### A target ionisation energy among films that contain gallium

Among 11 films that contain gallium, we look for one with an ionisation energy of 6.318 eV, to within 0.060 eV. Each candidate is calculated in turn, with r2SCAN in the unnamed plane-wave code. We start from known values. Earlier calculations give the following band gaps:

```
candidate           crystal structure    film  band gap (eV)
SrAlGaSe4(100)                 P4/nbm  11.5 Å          2.547
Al3Ga3Sb2As4(010)                  Cm  18.8 Å          0.860
NbGaO4(001)                      P2/c  12.4 Å          3.108
GaIn2As3(11-20)                  P3m1   6.4 Å          0.703
AgGaS2(110)                     I-42d  18.0 Å          1.903
GaInAs2(11-20)                    R3m  12.5 Å          1.067
GaP(110)                  zinc blende  21.1 Å          1.339
MgGa2SiN4(100)                  I-42m  11.4 Å          0.457
Ga3InSb2As2(11-20)               P3m1   4.3 Å          1.720
GaIn4Sb3As2(010)                   Cm   8.9 Å          1.132
Ga2SbAs(11-20)                    R3m  10.4 Å          0.771
```

Earlier results give a guide for films that contain gallium: when the band gap is larger, the ionisation energy is mostly higher as well.

First up is Ga2SbAs(11-20), with an ionisation energy of 4.892 eV. Below the target, so we choose SrAlGaSe4(100), whose band gap of 2.547 eV is larger, and obtain 6.288 eV. This is the crystal we were looking for, found after two runs.